Among 8 crystals that contain cadmium, you look for a formation energy of -0.9248 eV/atom, with a tolerance of 0.0100 eV/atom. The calculations run one by one in Quantum ESPRESSO 7.5 with vdW-DF3-opt1.

The table below lists the mean nearest-neighbour distance of each candidate, taken from earlier calculations.

```
candidate          mean nearest-neighbour distance (Å)
CdSe (P3_221)                                     2.63
CdSn4S5 (I4)                                      2.76
InCd2CuS4 (I-42m)                                 2.38
Cd2TeSe (P4/nmm)                                  2.82
CdSn4Te5 (I4)                                     3.09
ZnInCdCuS4 (I-4)                                  2.35
CdSn4Se5 (I4/m)                                   2.88
ZrCdN2 (P3m1)                                     2.19
```

Among crystals that contain cadmium, those with a larger mean nearest-neighbour distance mostly have a higher formation energy in earlier results, and this guides our choice. You start with CdSe, which gives -0.4878 eV/atom. That is too high, so the next candidate has a smaller mean nearest-neighbour distance: ZrCdN2, with 2.19 Å. It gives -0.9192 eV/atom. That matches the target of -0.9248 eV/atom, and the search ends after two runs.